AlN (P4_2/mnm): setting the volume per atom by share of Al replaced by Sc

This section looks for the share of Al replaced by Sc that brings the volume per atom of AlN (P4_2/mnm) to 11.2 Å³ within 0.2 Å³. Each run is an HSE06 calculation in the unnamed plane-wave code. Runs can only be done at the following settings: 0, 25, 50, 75 and 100 %.

The first run, at 75 %, gives 13.8 Å³. The value is above the target, but from a single run we cannot tell the direction. A second run at 100 % gives 14.8 Å³. Drawing a straight line through the last two results, the target lies near 10 %. The nearest available setting, 0 %, gives 10.8 Å³. With the target between the results at 0 % and 75 %, the next setting is 50 %, which gives 12.8 Å³. The runs at 0 % and 50 % bracket the target. We go to 25 %, between them, and get 11.8 Å³. Here the search runs out of settings. 11.2 Å³ lies between what 0 % and 25 % give, but both results are outside the tolerance. The nearer one comes from 0 %, with 10.8 Å³. A straight line between the two results suggests about 10 % as the setting that would reach the target.